**Strain along [001] under uniaxial stress required for a target minimum direct gap in AlB2PN2 (Cm)**

The question is which strain along [001] under uniaxial stress brings the minimum direct gap of AlB2PN2 (Cm) to 2.107 eV, within 0.005 eV. Calculations with r2SCAN in VASP 6.6.1 answer it. Geometry relaxation was done separately, with PBE+D3(BJ). The available settings are limited to -1.5, -1, -0.5 and 0 %.

Run 1 at 0 % yields 2.178 eV.

Run one sat at the edge of the available settings and came out too high. With one side left to search, -0.5 % is next. Result: 2.143 eV.

By a linear estimate the target lies at about -1.01 %. The next run is at the nearest available setting, -1 %: 2.109 eV.

The target was 2.107 eV. This result is within tolerance, and the search stops here.